Which of 10 crystals of space group C2 that contain oxygen has a mean nearest-neighbour distance of 2.1509 Å, within 0.0100 Å? We calculate the mean nearest-neighbour distance one candidate at a time with MACE-MPA-0 in MACE.

Known values of mean atomic mass for all candidates:

```
candidate  mean atomic mass (u)
Y2TaNbO8                     48
SrAg4PbO4                    79
LaTa2AlO8                    55
AuSbP2O7                     45
ZrSi2GeO8                    29
YScTa2O8                     52
ZrWO5                        51
ZrSiGe2O8                    33
Si3C2O10                     18
Lu2TaNbO8                    63
```

The choice is guided by earlier results for crystals of space group C2 that contain oxygen: where the mean atomic mass is higher, the mean nearest-neighbour distance is mostly larger as well. A first run on LaTa2AlO8 yields 1.9333 Å. Since the result falls short, the next pick has a higher mean atomic mass: SrAg4PbO4 at 79 u, yielding 2.1539 Å. With this result, the crystal that was looked for is found after two runs.